We ask at which share of Ge replaced by Al the density of TiSiGe (Fdd2) reaches 4.594 g/cm³, within 0.090 g/cm³, and answer this with r2SCAN calculations in VASP 6.6.1. It should be kept in mind that the calculations were restricted to 0, 25, 50, 75 and 100 %.

The search opens with a run at 0 %, which gives 5.517 g/cm³. A value that is too high at the very end of the range leaves only one direction open. The search accordingly moves to 50 %, where the result is 4.627 g/cm³. This meets the target of 4.594 g/cm³ within the tolerance, which concludes the search after two runs.